Search over strain along [001] under uniaxial stress for a target mean nearest-neighbour distance of RuOsAs4 (P2/m)

Calculations with PBE in VASP are used to find the strain along [001] under uniaxial stress at which the mean nearest-neighbour distance of RuOsAs4 (P2/m) comes to 2.460 Å, within 0.002 Å. The runs are limited to -1.5, -0.75, 0, +0.75 and +1.5 %, and no other settings can be calculated.

A first run was made at −1.5 %, giving 2.445 Å. The result so far is too low. Given that stretching a crystal usually moves its atoms apart, the appropriate next setting is 0 %, and the value obtained with it is 2.467 Å. The linear estimate based on the last two runs is about −0.48 %. Since −0.75 % is the nearest available setting, it was chosen, giving 2.455 Å. With −0.75 %, the closest result of 2.455 Å is obtained, but it is not within the tolerance. The target of 2.460 Å is enclosed by the results for the neighbouring settings −0.75 % and 0 %. If a straight line is drawn between these two results, the target is reached at about −0.44 %.